We search 8 crystals that contain germanium for one with a minimum direct gap of 0.83 eV (to within 0.10 eV), calculating candidates one by one with PBEsol in VASP 6.6.1. Earlier calculations give the volume per atom of each candidate, listed below.

```
candidate    structure  volume per atom (Å³)
Si7Ge            P-4m2                  20.4
Ti3GeO8             P3                  23.2
LiAlGeO4           I-4                  12.2
Cs2Ge2I3Br3         Cm                  37.5
Si11Ge              Cm                  20.2
Ge3SnO8             P2                   9.9
Cs2Ge2BrCl5       Cmmm                  29.3
TaInGe2O6       P4/mmm                  13.1
```

We are guided by a trend from earlier results for crystals that contain germanium: a larger volume per atom mostly comes with a smaller minimum direct gap. Ti3GeO8 comes first, and its minimum direct gap is 3.61 eV. To bring the value down, the search moves to a larger volume per atom and takes Cs2Ge2I3Br3 (37.5 Å³), which gives 0.47 eV. The value is too low, and Cs2Ge2BrCl5, having a smaller volume per atom of 29.3 Å³, is therefore examined. It gives 0.50 eV. No crystal matching the target of 0.83 eV was found. Following the search rule, the results point to a volume per atom between 23.2 Å³ and 29.3 Å³, yet no untried candidate lies in that interval. The closest result was for Cs2Ge2BrCl5, at 0.50 eV.